The aim is a band gap of 1.54 eV for Cs2AgBiCl6 (Fm-3m), within 0.01 eV, and the pressure needed for it is determined by calculation (PBEsol, VASP). For this question, results can be obtained at 0, 1, 2 and 4 GPa only.

A first run was made at 0 GPa, giving 1.59 eV. As the value from the first run, made at the edge of the available settings, was too high, only settings on one side are left to be considered. The run with 2 GPa gives 1.50 eV. A linear estimate from the last two runs places the target near 1.1 GPa. The closest available setting is 1 GPa, where 1.54 eV was obtained. The result lies within the tolerance of the target, and no further runs are made. In total, three runs were required.